This search varies the thickness of a film with (11-20) faces for B2PN (P3m1). The target ionisation energy is 5.382 eV, within 0.030 eV. Each run is a calculation with PBE in GPAW 26.7.0. These calculations start from structures relaxed with another method, PBEsol. Calculations can be done at 4.3, 5.8, 7.2 and 8.6 Å and at no other setting.

Start at 7.2 Å. The run gives 4.895 eV. The value is too low. One run does not show the direction. A second run at 8.6 Å gives 4.695 eV. The last step went the wrong way. The next run is at 5.8 Å, on the other side. It gives 5.277 eV. The last step went the right way, but not far enough. The next run is at 4.3 Å. It gives 5.373 eV. This matches 5.382 eV within the tolerance. The search stops after four runs.